The target is a mean nearest-neighbour distance of 2.08 Å for HfTi2CN2 (I4/mmm), with a tolerance of 0.01 Å. The setting varied is strain along [001] under uniaxial stress. Each run is a PBEsol calculation in VASP. No setting other than -4.5, -3, -1.5 and 0 % is open for a run.

At 0 %, the first result is 2.11 Å.
The value so far is too high. It is known that stretching a crystal usually moves its atoms apart. The next setting is therefore -1.5 %. It gives 2.08 Å.
The result meets the target within the tolerance. No further runs are needed.